# Crystals that contain aluminium: screening by minimum direct gap

Target: a minimum direct gap of 5.597 eV (within 0.200 eV) among 13 crystals that contain aluminium. Candidates are calculated one at a time with HSE06 using the unnamed plane-wave code. The table lists the formation energy of every candidate, taken from earlier calculations.

```
candidate           formation energy (eV/atom)
AlIn2AsP2 (Cm)                         -0.4522
BaHfAl2O6 (R32)                        -2.9638
ScAlIn2O6 (C2/m)                       -2.4131
ScAl3C3 (P6_3/mmc)                     -0.4867
Y2ScAlO6 (C2/m)                        -3.5391
Lu2ScAlO6 (C2/m)                       -3.4813
Li3AlGa2O6 (Cm)                        -2.1198
Al6SbAsP4 (C222)                       -0.6051
CaZrAl2O6 (R32)                        -3.1732
BaTiAl2O6 (R32)                        -2.7655
La2ScAlO6 (C2/m)                       -3.5457
BaZrAl2O6 (R32)                        -2.9762
ZrAl2PbO6 (R32)                        -2.6048
```

The candidates are crystals that contain aluminium. Earlier results for crystals that contain aluminium indicate that a higher formation energy mostly comes with a smaller minimum direct gap, and this guides which candidate is tried.

BaZrAl2O6 comes first and gives 4.657 eV. The result falls short of the target. Next is Y2ScAlO6, whose formation energy is lower at -3.5391 eV/atom, and it gives 5.891 eV. A linear estimate through the last two points gives a formation energy of about -3.4050 eV/atom, so Lu2ScAlO6, at -3.4813 eV/atom, is next. It yields 5.556 eV. The search stops here, since this crystal meets the target. Total: three runs.